Using VASP at the PBE+D3(BJ) level, I search for the thickness of a film with (110) faces that brings the ionisation energy of InAs (zinc blende) to 5.051 eV, with a tolerance of 0.010 eV. For the crystal structures, I relied on a prior relaxation performed with PBEsol. Only the settings 4.3, 8.6, 12.9 and 17.2 Å could be computed, so the answer has to be chosen from among them.

My first run, at 12.9 Å, gives 4.832 eV. Since the result is too low and one run does not indicate the direction, I add a run at 17.2 Å, which gives 4.814 eV. I reverse direction and go to 8.6 Å, because the last step went the wrong way. It gives 4.879 eV. Moving on in the same direction to 4.3 Å, since the last step fell short, I find 5.048 eV. I reach the target at 4.3 Å with 5.048 eV, after four runs in total.